### Search among crystals that contain yttrium for a given minimum optical phonon frequency

Sought: which of 12 crystals that contain yttrium has a minimum optical phonon frequency of 50.29 cm⁻¹, within 5.00 cm⁻¹. The minimum optical phonon frequency is calculated with PET-MAD-S 1.6 in UPET 0.3.1, one candidate at a time. Values of bulk modulus from earlier calculations are given for each candidate in the table below.

```
candidate,structure,bulk modulus (GPa)
YAlN2,P-4m2,145.6
YAlAg2H8,I-4,51.7
YScInN3,C2/m,173.9
YSc2Ga2N5,R-3m,202.7
KYPt2As2,Pmm2,71.3
YAl2InN4,I-4,157.3
Y2Sc2InN5,Immm,170.4
YSc2P3,P4/mmm,91.2
Y2AlGe2Sn,C2/m,73.2
YInN2,P4/mmm,161.3
LaYMgOs,F-43m,61.3
Y3CuN,Pm-3m,84.7
```

Among crystals that contain yttrium, a higher bulk modulus has mostly gone with a higher minimum optical phonon frequency in earlier results. The choice is guided by this.

The search starts with LaYMgOs, for which a minimum optical phonon frequency of 84.63 cm⁻¹ is obtained.

The value lies above the target. A lower bulk modulus is therefore sought, and YAlAg2H8, at 51.7 GPa, gives 53.47 cm⁻¹.

The crystal sought has been found.